Strain along [1-100] under uniaxial stress needed for a chosen density in WS2 (P6_3/mmc)

We look for the strain along [1-100] under uniaxial stress at which WS2 (P6_3/mmc) has a density of 7.53 g/cm³, within 0.01 g/cm³. The runs use rev-vdW-DF2 in Quantum ESPRESSO. The search is limited to -1, 0, +1 and +2 %. Runs at other settings are not possible.

A first calculation at 0 % returns 7.63 g/cm³. The current value is too high, and stretching a crystal usually lowers its density. We therefore try +2 % and get 7.53 g/cm³. The value is close enough. The search ends after two runs.